## The volume per atom of Cs2AgBiBr6 (P4/mmm) as the strain along [100] under uniaxial stress is varied

In this exercise we ask at which strain along [100] under uniaxial stress the volume per atom of Cs2AgBiBr6 (P4/mmm) reaches 36.655 Å³, within 0.060 Å³. We answer the question with PET-OMAD-S calculations in UPET 0.3.1. The calculations in this exercise can only be run at the following settings: 0, +1.5, +3 and +4.5 %.

At 0 %, where we start, the calculation gives 36.249 Å³. Our current result is too low, and we know that stretching a crystal usually gives it more volume. This tells us which side of the range to search, and the next run, with +1.5 %, gives 36.550 Å³. The direction was right, the distance too small. Going on to +3 %, we get 36.842 Å³. Although the target of 36.655 Å³ lies between the results for +1.5 % and +3 %, which are neighbours among the available settings, neither result is close enough to count. The best we can report is +1.5 %, giving 36.550 Å³. Interpolating linearly between the two results suggests that the target would be reached at about +2.0 %.